## Tuning the minimum optical phonon frequency of CdCN2 (R-3m) through the shear strain between [11-20] and [1-100]

Calculations with PET-OMAD-S in UPET are used to find the shear strain between [11-20] and [1-100] at which CdCN2 (R-3m) has a minimum optical phonon frequency of 190.1 cm⁻¹, to within 0.6 cm⁻¹. At settings other than 0, +1.2, +2.4 and +3.6 %, no runs could be done.

The first run, at 0 %, gives 191.7 cm⁻¹.
With the first run at the limit of the range and its value too high, only the settings on the far side were left to try. +2.4 % came next and gave 185.3 cm⁻¹.
Between 0 % and +2.4 % the result passes the target, and a run at +1.2 % within this range gives 189.8 cm⁻¹.
This meets the target within the tolerance, which ended the search.

All of these runs are collected in the following table in the order they were carried out.

```
strain (%)  min. optical phonon at Γ (cm⁻¹)
0                                     191.7
2.4                                   185.3
1.2                                   189.8
```